We search for the biaxial strain in the (001) plane at which the minimum direct gap of SiGe2SnO8 (Cmm2) equals 1.074 eV within 0.020 eV, using vdW-DF-cx in SIESTA. The geometries are those obtained by relaxing each crystal with PBE. Runs can only be done at -2, -1, 0, +1 and +2 %. Nothing in between is available.

At 0 %, the first calculation yields 1.167 eV. Too high so far, and one run alone gives no direction. At -2 %, the second run yields 1.393 eV. A straight line through the last two runs reaches the target at about +0.8 %. The nearest available setting is +1 %, which gives 1.080 eV. That is close enough to the target of 1.074 eV, so the search stops here after three runs.